# Share of Ge replaced by Sn required for a target mean nearest-neighbour distance in GeS2 (P4_2/nmc)

For GeS2 (P4_2/nmc), the share of Ge replaced by Sn giving a mean nearest-neighbour distance of 2.4090 Å, within 0.0090 Å, is located through r2SCAN+D3(BJ)-ATM calculations in the unnamed code. Only the following settings are available for runs: 0, 25, 50, 75 and 100 %.

The first run, at 0 %, gives 2.2356 Å. The opening run at the end of the available range fell short of the target. With one side excluded, 50 % is tried next. It gives 2.2619 Å. The last step went the right way but not far enough. The next run, at 75 %, gives 2.3385 Å. A linear estimate from the last two runs puts the target at about 98 %. The run at 100 %, the closest setting, gives 2.4151 Å. The target is met within the tolerance, which ends the search.

All runs are collected in the following table in the order of execution.

```
share replaced (%)  mean nearest-neighbour distance (Å)
0                                                2.2356
50                                               2.2619
75                                               2.3385
100                                              2.4151
```